Goal: find which of 11 crystals with the Heusler structure has a maximum zone-centre phonon frequency without LO shift of 275.79 cm⁻¹, within 10.00 cm⁻¹. We calculate the maximum zone-centre phonon frequency without LO shift one candidate at a time with LDA in GPAW.

From earlier calculations we already know the volume per atom for every candidate. Here they are:

| candidate | volume per atom (Å³) |
|---|---|
| NbAlCu2 | 13.4 |
| ScInPd2 | 16.5 |
| LiAl2Pt | 13.5 |
| Li2AgPd | 13.1 |
| NaLi2As | 15.5 |
| ScGaPd2 | 15.1 |
| AlGaRu2 | 13.0 |
| TaGaPt2 | 15.4 |
| HfPt2Sn | 17.3 |
| ScAlPd2 | 15.2 |
| TiTaNb2 | 16.7 |

For crystals with the Heusler structure, past results show volume per atom and maximum zone-centre phonon frequency without LO shift mostly moving in opposite directions: a larger volume per atom, a lower maximum zone-centre phonon frequency without LO shift. That steers the search.

ScInPd2 goes first and gives 219.66 cm⁻¹. That falls short. Trying a smaller volume per atom with TaGaPt2 (15.4 Å³) gives 149.02 cm⁻¹. The result for TaGaPt2 goes against the guide, so there is more at play than volume per atom. We keep going. Being below the target, the result points toward a smaller volume per atom, so we calculate NbAlCu2 (13.4 Å³) and find 275.97 cm⁻¹. That settles it: this is the crystal we were looking for.